One of 14 crystals of the CsCl type is wanted whose transverse speed of sound is 1.52 km/s within 0.09 km/s. The transverse speed of sound comes from PET-OMAD-S runs in UPET, one crystal per run. Table: mean nearest-neighbour distance of each candidate, from earlier calculations.

```
candidate	mean nearest-neighbour distance (Å)
GaPd	2.6520
MnSi	2.3967
TiMo	2.7074
AlPd	2.6346
ZrZn	2.8504
ZrRu	2.7968
AlRh	2.5718
MgHg	2.9749
SrMg	3.5719
ScRu	2.7401
LiTl	2.9583
YAg	3.1011
TaV	2.7095
MgTl	3.1267
```

Among crystals of the CsCl type, a larger mean nearest-neighbour distance has mostly gone with a lower transverse speed of sound in earlier results, and the search uses this. We start with TaV and obtain 1.41 km/s. Below the target. Next is GaPd, whose mean nearest-neighbour distance is smaller at 2.6520 Å, with a result of 1.77 km/s. Since that is too high, TiMo, with a larger mean nearest-neighbour distance of 2.7074 Å, is next. Result: 1.50 km/s. That is the crystal sought. Search complete after three runs.